Target mean nearest-neighbour distance of Zr4HfO10 (R-3m): determination of the pressure

Target: a mean nearest-neighbour distance of 2.201 Å for Zr4HfO10 (R-3m), within 0.002 Å, set by pressure. Runs use PBE in VASP. Calculations are available only at 0, 3, 6 and 9 GPa.

The search begins at 9 GPa, giving 2.182 Å. The current value is too low. It is known that pressure usually brings the atoms closer together, so the search moves to 3 GPa and obtains 2.198 Å.

Moving further in the same direction, a run at 0 GPa gives 2.207 Å. The search ends without a match. Settings 0 GPa and 3 GPa are neighbours whose results bracket 2.201 Å, yet both fall outside the tolerance. Closest is 3 GPa, at 2.198 Å, and a straight line between the two results meets the target near 2.0 GPa.